## Target mean nearest-neighbour distance of Pb2SeS (R-3m): search over the pressure

This search seeks the pressure for which the mean nearest-neighbour distance of Pb2SeS (R-3m) equals 2.91 Å within 0.01 Å. All runs are PBEsol calculations in VASP 6.6.1. Only the settings 0, 1.5, 3 and 4.5 GPa are available for calculation.

Run 1 is at 1.5 GPa and gives 2.96 Å.

The last result was too high. The relevant physical fact is that pressure usually brings the atoms closer together. Accordingly, 4.5 GPa was chosen next. This run gave 2.91 Å.

This is within the tolerance. The search is complete.